To determine the pressure at which Nb2Mo2CN3 (P3m1) attains a volume per atom of 10.48 Å³, within 0.01 Å³, a series of r2SCAN calculations was carried out in VASP 6.6.1. Calculations are available only at 0, 1.5, 3, 4.5 and 6 GPa, so the search is confined to these settings.

At 0 GPa, the initial run yields 10.63 Å³. It is known that pressure lowers the volume per atom. As the result so far was too high, the search continued with 1.5 GPa, yielding 10.58 Å³. A straight line through the last two results reaches the target at about 4.5 GPa. The nearest available setting is 4.5 GPa, which gives 10.49 Å³. This is close enough to the target of 10.48 Å³, and the search ended after three runs.